To find which of 9 crystals of space group I4mm reaches a minimum direct gap of 2.3 eV (within 0.1 eV), candidates were run one by one with PBE in GPAW. Relaxation of the crystal structures had been carried out with r2SCAN beforehand. For guidance, the table gives the already known mean atomic mass of every candidate.

```
candidate    mean atomic mass (u)
WSnO5                       54.65
BaSrTi2O6                   41.67
ZrTiGe2O6                   38.03
Cs2SnI4BrCl                111.94
LaYMgO4                     45.16
K2SnI4BrCl                  91.10
HfWO5                       63.19
TiWO5                       44.53
Rb2SnI4BrCl                101.40
```

Within crystals of space group I4mm, the mean atomic mass and the minimum direct gap have tended to move in opposite directions: those with a higher mean atomic mass mostly have a smaller minimum direct gap. This informs the choice.

1. The first candidate is ZrTiGe2O6, and its minimum direct gap comes out as 2.7 eV.
2. The value is above target. A higher mean atomic mass should help, so LaYMgO4 (mean atomic mass 45.16 u) was run next and gives 2.9 eV.
3. Contrary to the trend, LaYMgO4 moves the result away from the target. The search proceeds with mean atomic mass as a rough guide only. Next, WSnO5, picked for its higher mean atomic mass of 54.65 u because the last value was too high. It returns 2.4 eV.

This is the crystal the search was looking for, so it ends here.